Screening crystals that contain cadmium for a specified formation energy

Among 12 crystals that contain cadmium, a formation energy of -0.9883 eV/atom, within 0.0500 eV/atom, is sought. Each candidate is calculated in turn with r2SCAN in VASP.

For each candidate, the mean nearest-neighbour distance from earlier calculations is:

| candidate | mean nearest-neighbour distance (Å) |
|---|---|
| Mg5ZnCdSe7 (Imm2) | 2.71 |
| CdPbO3 (R-3) | 2.17 |
| Zn2Cd3HgSe6 (Cm) | 2.54 |
| Sr2CdGeO5 (Pmm2) | 2.07 |
| LiCdAuSn (F-43m) | 2.92 |
| Cd2SeS (Pmmn) | 2.74 |
| CdHgSn2Se2 (Pmma) | 2.84 |
| Mg5Cd6HgTe6S6 (P31m) | 2.63 |
| Mg2BeCd2HgS6 (Pm) | 2.36 |
| KCdGeO3F (P-6m2) | 1.96 |
| Mg3Zn2CdTe6 (P3m1) | 2.73 |
| ZnCd2O3 (C2/m) | 2.10 |

Earlier results for crystals that contain cadmium show that a larger mean nearest-neighbour distance mostly goes with a higher formation energy. This guides the choice of candidates.

1. The search starts with LiCdAuSn, which gives -0.2627 eV/atom.
2. The value lies above the target, so Zn2Cd3HgSe6 is chosen for its smaller mean nearest-neighbour distance, 2.54 Å. It yields -0.6758 eV/atom.
3. Following a linear estimate, the target should lie at a mean nearest-neighbour distance of about 2.25 Å. No remaining crystal is closer to this than CdPbO3, at 2.17 Å. Its result is -1.1487 eV/atom.
4. The last two results, joined by a straight line, suggest a mean nearest-neighbour distance of about 2.30 Å. The nearest candidate still available is Mg2BeCd2HgS6 at 2.36 Å. It gives -1.0049 eV/atom.

Mg2BeCd2HgS6 meets the target with -1.0049 eV/atom, after four runs.